Target: an effective electron mass of 0.27 mₑ, within 0.06 mₑ, among 15 crystals that contain arsenic. Candidates are computed one by one using PBE in Quantum ESPRESSO.

From earlier calculations, the candidates have the following band gaps:

```
candidate	structure	band gap (eV)
Al2GaAs3	P3m1	0.933
AlGa2As3	R3	0.502
Ga2BAsN4	Pm	0.449
K4BeAsP	R3m	1.006
Nb2AsPO10	P-4m2	3.264
Al4As3PO16	I-4	4.328
Y2Mg3As4	P-43m	1.326
KMg2Zn2AsO3	Amm2	0.484
Al4Ga3As6P	Cm	1.164
AlAsO4	P3_221	3.828
Cs3SbAsCl9	P3m1	2.506
LiPd2AsO4	P4/nmm	0.620
Li3GaMo2As2O14	P-1	2.855
AlIn2As2P	I-4m2	0.429
Cs3SbAsI9	P3m1	1.556
```

Earlier results show that, for crystals that contain arsenic, the effective electron mass is mostly larger when the band gap is larger. This guides which candidate comes next. Starting with AlIn2As2P, the effective electron mass comes out as 0.04 mₑ. Below the target, hence Al2GaAs3 next, whose band gap of 0.933 eV is larger. Result: 0.07 mₑ. From a straight line through the last two points, the band gap should be near 4.293 eV. We choose Al4As3PO16, with 4.328 eV, and obtain 0.66 mₑ. A straight line through the last two results puts the target at a band gap of about 2.084 eV. Closest among those left is Cs3SbAsCl9 (2.506 eV), which gives 0.72 mₑ. The result for Cs3SbAsCl9 moved away from the target, against the rule of thumb, so the band gap is not all that counts. The search continues. Since the value is too high, we pick Y2Mg3As4 with its smaller band gap (1.326 eV) and obtain 0.44 mₑ. Too high. Next is K4BeAsP, with the smaller band gap of 1.006 eV, giving 0.28 mₑ. The target, 0.27 mₑ, is met within tolerance, so the search ends with this crystal after six runs.